### Matching a wanted effective electron mass within crystals of three elements

The search covers 10 crystals of three elements. Target: an effective electron mass of 0.638 mₑ, within 0.010 mₑ. Each candidate is calculated in turn, with AM05 in Quantum ESPRESSO. Structure relaxation used a different method: r2SCAN.

Earlier calculations give the band gap of each candidate:

| candidate | band gap (eV) |
|---|---|
| Na3BN2 (P2_1/c) | 1.8 |
| LaTeCl (P4/nmm) | 0.6 |
| Na3TlF6 (Fm-3m) | 3.5 |
| Na3ScF6 (Fm-3m) | 5.9 |
| HfGeO4 (R-3m) | 1.6 |
| MnCdSe2 (Cm) | 0.8 |
| CsNbO3 (Amm2) | 3.7 |
| Na3GaF6 (Fm-3m) | 5.7 |
| La2Se2S (P-3m1) | 1.8 |
| Na3YF6 (Fm-3m) | 5.4 |

Earlier results for crystals of three elements show a trend. Those with a larger band gap mostly have a larger effective electron mass. This guides the choice.

Candidate one is La2Se2S. Result: 0.553 mₑ. Too low. Na3TlF6, with a larger band gap of 3.5 eV, comes next. It yields 0.635 mₑ. This is the crystal sought. The search ends after two runs.